Among 10 crystals that contain antimony, which one reaches a density of 5.058 g/cm³, within 0.070 g/cm³? We calculate the density with WC in SIESTA 5.4.2, candidate by candidate. The mean atomic mass is available for all candidates:

```
candidate   structure  mean atomic mass (u)
GeBiSbSe4       I-4m2                102.75
NaSbSeO           R3m                 59.93
AlGa2Sb3        I-4m2                 88.62
GeBiSbS4        I-4m2                 75.94
WSb2             Pnnm                142.45
In3Sb2P          P3m1                103.16
GeBiSbTe4       I-4m2                130.54
Ge2Sb2Se5          Cm                 87.07
Ga3In2Sb4P        R3m                 95.68
In2SbAs           R3m                106.58
```

Among crystals that contain antimony, a higher mean atomic mass mostly goes with a higher density. Earlier results show this. It guides which candidate to try next.

We calculate In3Sb2P first. Its density is 5.358 g/cm³. The last result is too high. So the next candidate has a lower mean atomic mass: Ga3In2Sb4P, at 95.68 u. It gives 5.334 g/cm³. Above the target, so we move to a lower mean atomic mass. AlGa2Sb3 (88.62 u) yields 5.037 g/cm³. The target was 5.058 g/cm³. This crystal meets it, so the search stops here.